## Tuning the mean nearest-neighbour distance of NbAu2 (P6/mmm) through the pressure

At what pressure does the mean nearest-neighbour distance of NbAu2 (P6/mmm) reach 2.659 Å, within 0.002 Å? Calculations with MS-PBEl in VASP answer the question. The calculations could be run only at 0, 4, 8 and 12 GPa.

The search begins at 0 GPa, which gives 2.691 Å.

The value stands too high at this point. Because pressure usually brings the atoms closer together, the right move is clear. The search goes to 8 GPa. There it finds 2.659 Å.

That counts as a match for 2.659 Å. The search stops after two runs.